At which biaxial strain in the (001) plane does the maximum zone-centre phonon frequency without LO shift of ZnO2 (Pa-3) reach 838 cm⁻¹, within 1 cm⁻¹? We answer this with PET-OMat-S calculations in UPET. The choice is restricted to the settings 0, +1, +2 and +3 %, since runs are possible at these values only.

At 0 %, the starting point, the result is 846 cm⁻¹.

Next came +2 %, which gave 838 cm⁻¹. It was chosen because the first run, made at the outermost setting, had produced a value that was too high, leaving only the settings on one side. This run meets the target. At +2 % we obtain 838 cm⁻¹, and the search ends after two runs.